A target Debye temperature among crystals that contain palladium

Among 11 crystals that contain palladium, I look for one with a Debye temperature of 320.75 K, allowing 3.00 K either way. Each candidate is calculated separately with EAM in LAMMPS 22 Jul 2025.

The table shows the volume per atom of the candidates, taken from earlier calculations.

\begin{tabular}{lr}
\hline
candidate & volume per atom (Å³) \\
\hline
CoNiPd2 (Cm) & 13.141 \\
Fe4Co3Pd (Cmmm) & 11.762 \\
Cu7Pd (Fm-3m) & 12.254 \\
Fe2CoNiPd2 (Amm2) & 12.679 \\
Ni3PdPt4 (P4mm) & 13.283 \\
Fe2Ni4PdPt (Pmm2) & 11.904 \\
Ag2AuPd (Pmm2) & 16.303 \\
CoPd8 (I4/mmm) & 14.380 \\
NiPd (C2/m) & 13.121 \\
Fe7Pd6Pt (P4/mmm) & 13.277 \\
Ag2Pd7 (P-31m) & 15.136 \\
\hline
\end{tabular}

I choose the next candidate using a trend from earlier results: in crystals that contain palladium, a larger volume per atom mostly comes with a lower Debye temperature.

My first calculation is for CoNiPd2, and it gives 316.29 K.

The value falls short of the target, so I move to NiPd, whose volume per atom of 13.121 Å³ is smaller. The calculation gives 293.40 K.

Contrary to the rule of thumb, NiPd takes the value further from the target. Evidently the volume per atom does not decide everything, and I continue. Since the value is too low, I choose a crystal with a smaller volume per atom, namely Cu7Pd at 12.254 Å³. Its result is 282.81 K.

With Cu7Pd the value moved the wrong way, which shows that the volume per atom is not the only thing that matters. The search goes on. Since the value is too low, I choose a crystal with a smaller volume per atom, namely Fe4Co3Pd at 11.762 Å³. Its result is 399.07 K.

The linear estimate from the last two results is a volume per atom of about 12.093 Å³. Among the remaining crystals, Fe2Ni4PdPt with 11.904 Å³ is nearest, and its result is 320.41 K.

This crystal meets the requirement, so no further candidates need to be checked.